We want the biaxial strain in the (110) plane at which the volume per atom of MgZrOs2C4 (P4mm) comes to 12.53 Å³, give or take 0.02 Å³, and we are finding it with PBE in VASP 6.6.1. For now, the set of settings we can run is limited to -2, -1, 0, +1 and +2 %.

First up is the run at 0 %, which gives 12.28 Å³. Our current value is too low, and stretching a crystal usually gives it more volume. That tells us which side to search, so the next setting was +1 %, giving 12.40 Å³. A straight line through the last two runs reaches the target at about +2.1 %. The nearest setting we can use is +2 %, which gives 12.52 Å³. We are now within the tolerance of the target, so no further runs are needed. In total the search took three runs.